**Screening crystals of space group R-3 that contain oxygen for a wanted mean nearest-neighbour distance**

The task is to pick, from 12 crystals of space group R-3 that contain oxygen, a crystal whose mean nearest-neighbour distance is 2.1759 Å, within 0.0080 Å. The mean nearest-neighbour distance is computed with PBEsol in the unnamed plane-wave code, one candidate after another.

Here is the mean atomic mass of every candidate, which is already available.

| candidate | mean atomic mass (u) |
|---|---|
| In2CdSiO6 | 46.61 |
| Mg6TeSeO12 | 27.22 |
| NiMoO3 | 40.53 |
| LiSbO3 | 35.34 |
| Sc6TeO12 | 31.02 |
| Ba2BiSbO6 | 70.14 |
| MgMnC2O6 | 19.93 |
| NaSbO3 | 38.55 |
| KSbO3 | 41.77 |
| CaTiO3 | 27.19 |
| CdTiO3 | 41.65 |
| TiFeO3 | 30.34 |

To choose the next candidate, it helps that for crystals of space group R-3 that contain oxygen a higher mean atomic mass has mostly gone with a larger mean nearest-neighbour distance in earlier results. I started with Sc6TeO12, whose mean nearest-neighbour distance comes out as 1.9963 Å. This is too low. Going to a higher mean atomic mass leads to KSbO3, at 41.77 u, which gives 2.1225 Å. A straight line through the last two results puts the target at a mean atomic mass of about 46.32 u. Of the remaining candidates, In2CdSiO6 is closest, at 46.61 u, and it gives 1.9142 Å. The result for In2CdSiO6 moved away from the target, against the rule of thumb, so the mean atomic mass is not the only thing that matters here. Since the result is too low, I moved to a crystal with a higher mean atomic mass, namely Ba2BiSbO6 (70.14 u), which gives 2.1787 Å. That is within tolerance, so this crystal is the answer to the search.